**Protocol: setting the volume per atom of Al2AsP (P3m1) through the strain along [0001] under uniaxial stress**

The question here is which strain along [0001] under uniaxial stress gives Al2AsP (P3m1) a volume per atom of 21.55 Å³, to within 0.01 Å³. Calculations with PBEsol, run in VASP 6.6.1, are used to answer it. The possible settings for a run are limited to -2.4, -1.6, -0.8 and 0 %, so the answer has to be found among these values.

We begin at 0 %, which yields 21.65 Å³. The present result is too high, and stretching a crystal usually gives it more volume. This points to -1.6 % as the next setting. There the value comes out at 21.45 Å³. Assuming a straight-line dependence through the last two runs, the target would be met at about -0.80 %. At -0.8 %, the nearest available setting, the result is 21.55 Å³. At -0.8 %, with 21.55 Å³, the target is met, after three runs in total.